This search looks for the pressure that brings the band gap of ZrTiGe2O6 (I4mm) to 1.70 eV, to within 0.01 eV, using r2SCAN calculations in VASP 6.6.1. Before these calculations, all structures had been relaxed with PBEsol. Only the settings 0, 5, 10 and 15 GPa are supported for runs.

The initial run is made at 0 GPa and gives 1.84 eV. With the first run at an end of the range and its value too high, only one direction is left to explore. The workflow continues with 10 GPa: 1.73 eV. From the last two runs, a linear estimate places the target at about 12.7 GPa. At 15 GPa, the nearest setting available, the result is 1.70 eV. The target of 1.70 eV is met within the tolerance after three runs.